Out of 11 films that contain selenium, one is sought whose electron affinity equals 3.05 eV within 0.07 eV. The electron affinity is computed candidate by candidate with PBE+D3(BJ) in CP2K. All calculations start from structures that had been relaxed with PBEsol.

Previous calculations have determined the band gap of all candidates. The table gives these results.

| candidate | crystal structure | film | band gap (eV) |
|---|---|---|---|
| Zn2HgSe3(100) | Imm2 | 6.1 Å | 1.450 |
| Hg2TeSe(11-20) | P3m1 | 6.7 Å | 1.259 |
| Zn2SeS(010) | Pmc2_1 | 6.7 Å | 1.919 |
| NaSbTeSe(11-20) | R3m | 6.3 Å | 0.627 |
| Na3AlGeSe(010) | Ima2 | 13.8 Å | 0.470 |
| AlInAg2Se4(100) | I-4 | 12.0 Å | 0.437 |
| InCuSe2(11-20) | P3m1 | 4.1 Å | 1.018 |
| GaCuSe2(110) | I-42d | 4.0 Å | 1.953 |
| La2SeO2(11-20) | P-3m1 | 4.0 Å | 2.491 |
| Hg5Te4Se(010) | Cm | 4.6 Å | 1.472 |
| Bi2SeO2(101) | I4/mmm | 7.4 Å | 1.700 |

Earlier results for films that contain selenium show that the band gap and the electron affinity mostly move in opposite directions. This trend guides the choice of candidates.

1. The search starts with La2SeO2(11-20), which gives 1.91 eV.
2. Too low a value calls for a smaller band gap. The candidate Bi2SeO2(101), with 1.700 eV, is calculated next and gives 3.05 eV.

This crystal meets the target of 3.05 eV within the tolerance. Two runs were needed in total.